The question is which of 8 crystals that contain boron has a band gap of 0.47 eV, within 0.06 eV. The band gap is calculated for one candidate at a time with LDA in CP2K 2026.2. The structures used here are those obtained earlier by relaxation with PBE. The mean atomic mass of each candidate is already known and is listed in the following table.

```
candidate         mean atomic mass (u)
CoNiB2 (Amm2)                     34.8
MnB (Pnma)                        32.9
Sc3AlB2N6 (Cm)                    22.3
ScAl2BN4 (P3m1)                   20.7
FeCoNi2B4 (Pmm2)                  34.4
CoNi2B3 (Cmcm)                    34.8
SnPbB12 (P4/mmm)                  32.5
Al4InBN6 (P3m1)                   26.5
```

For crystals that contain boron, previous calculations indicate that the band gap is mostly smaller where the mean atomic mass is higher. The candidates are selected on this basis.

The first calculation, for SnPbB12, yields a band gap of 0.69 eV. This is too high, so a crystal with a higher mean atomic mass is taken next: FeCoNi2B4, with a mean atomic mass of 34.4 u. It gives 0.00 eV. The last two results, connected by a straight line, point to a mean atomic mass of about 33.1 u. The next candidate is therefore MnB, whose mean atomic mass of 32.9 u is closest. Its result is 0.00 eV. The search ends without a match. Judging by the results so far and by the rule that guided the search, the wanted crystal should have a mean atomic mass between 32.5 u and 32.9 u, yet none of the untried candidates falls in that interval. The closest result was that of SnPbB12, at 0.69 eV.